**Finding the pressure at which Zr2SN2 (P-3m1) reaches a given mean nearest-neighbour distance**

The mean nearest-neighbour distance of Zr2SN2 (P-3m1) depends on the pressure. We seek the setting that gives 2.224 Å, within 0.002 Å, using calculations with PET-OMAD-S in UPET. The search is restricted to the settings at which runs can be performed, namely 0, 2, 4 and 8 GPa.

Starting at 0 GPa, we obtain 2.256 Å. As the value found so far is too high and pressure usually brings the atoms closer together, the search continues with 4 GPa. The result at this setting is 2.240 Å.

Drawing a straight line through the two most recent points, we expect the target at roughly 8.0 GPa. The closest setting we can use is 8 GPa. It gives 2.225 Å. This agrees with the target within the tolerance, and the search concludes.